We ask at which thickness of a film with (10-11) faces the band gap of Rb2O (R-3m) reaches 0.371 eV within 0.005 eV, and answer this with PBE calculations in Quantum ESPRESSO. We compute this quantity only at 7.3, 10.9, 14.6 and 18.2 Å.

We start at 14.6 Å and obtain 0.290 eV. The value falls short of the target. Since one run does not reveal the direction, we calculate a second point at 18.2 Å and obtain 0.272 eV. Since the step points in the wrong direction, we reverse and calculate at 10.9 Å, which gives 0.305 eV. This moves toward the target without reaching it. A further step to 7.3 Å gives 0.371 eV. With this value inside the tolerance around the target of 0.371 eV, the search concludes.